At which share of Cu replaced by Ag does the formation energy of CuSbS2 (Pnma) come to -0.226 eV/atom, within 0.004 eV/atom? Calculations with PBEsol in VASP 6.6.1 answer this. At present, the runs are limited to 0, 25, 50, 75 and 100 %.

The search opens with a run at 0 %, which gives -0.295 eV/atom. With the first run at an extreme setting and a result below the target, there is no room to go further out. The search continues with 50 % and obtains -0.245 eV/atom. A linear estimate from the previous two runs gives about 69 %. Next comes 75 %, the nearest available setting, with -0.226 eV/atom. Since this lies within the tolerance of the target, no further runs are needed.